For NiAgAsCl (R3m), we search for the biaxial strain in the (0001) plane that brings the in-plane stress to -1.5 GPa. A result within 0.2 GPa counts as a match. The method is PET-MAD-S 1.6, and the program is UPET 0.3.1. The runs are limited to -1.5, -0.75, +0.75 and +1.5 %.

We begin with a run at -0.75 %. It gives -0.8 GPa. The result was too high, so the setting had to change. From physics, more stretching needs more tensile stress. This points to -1.5 %, which gave -1.6 GPa.

This result is within the tolerance. The search took two runs in total. An interpolation between the runs puts the exact value of -1.5 GPa at about -1.406 %.